I wanted to know at which pressure the mean nearest-neighbour distance of GaInP2 (P3m1) reaches 2.3949 Å, within 0.0008 Å. I answered this with calculations using PBEsol in VASP 6.6.1. My runs can be set up at 0, 0.5, 1 and 1.5 GPa and nowhere else.

At 0 GPa, the first run gives 2.4054 Å. The current value is too high. From physics, pressure usually brings the atoms closer together. The next setting is therefore 0.5 GPa, and there the value is 2.4002 Å.

The linear estimate from the last two runs is about 1.01 GPa. I used 1 GPa, the nearest setting available, and it gives 2.3951 Å. That result lies close enough to the target of 2.3949 Å, and the search stops after three runs.